Which biaxial strain in the (010) plane brings the volume per atom of ZrTi3O8 (Cmmm) to 10.770 Å³, give or take 0.020 Å³? The calculations below, done with rigid-ion Morse in LAMMPS 22 Jul 2025, settle it. Keep in mind that calculations could only be done for -2.4, -1.6, -0.8 and 0 %.

First try: −2.4 %, which gives 10.624 Å³. Given that stretching a crystal usually gives it more volume and that the result is too low, −0.8 % is next. That run returned 10.901 Å³.

From a linear estimate through the last two runs, the target should be near −1.56 %. The closest available setting, −1.6 %, gives 10.762 Å³. That meets the target: −1.6 % gives 10.762 Å³, after three runs.